Finding a crystal with a chosen Debye temperature among crystals of space group Cm

There are 10 crystals of space group Cm to choose from. The target is a Debye temperature of 260.0 K, with a tolerance of 20.0 K. The candidates are calculated one after another with PET-OMat-S+D3(BJ) in UPET.

For each candidate, the mean nearest-neighbour distance is already known from earlier work. The table shows these values.

| candidate | mean nearest-neighbour distance (Å) |
|---|---|
| Zn4Be2Cd3Hg3S12 | 2.3160 |
| Na4Se5S | 2.6046 |
| Cd3HgTeSe2S | 2.6177 |
| InBi2SbTe3Se3 | 2.8713 |
| TaNb2N3 | 2.2148 |
| Al2InSb2As | 2.5675 |
| MgCd5SeS5 | 2.5164 |
| ScAl2Ga2InN6 | 1.9418 |
| Al4GaInSb2As4 | 2.5031 |
| Al3In3Bi3AsP2 | 2.5204 |

We use a trend to guide the search. For crystals of space group Cm, earlier results link a larger mean nearest-neighbour distance to a lower Debye temperature in most cases.

The first crystal to be calculated is Al4GaInSb2As4. It gives 301.6 K. This result is too high. So the next candidate should have a larger mean nearest-neighbour distance. I chose Al2InSb2As, with a mean nearest-neighbour distance of 2.5675 Å. It gives 257.4 K. The target of 260.0 K is met within the tolerance. The search over crystals took two runs.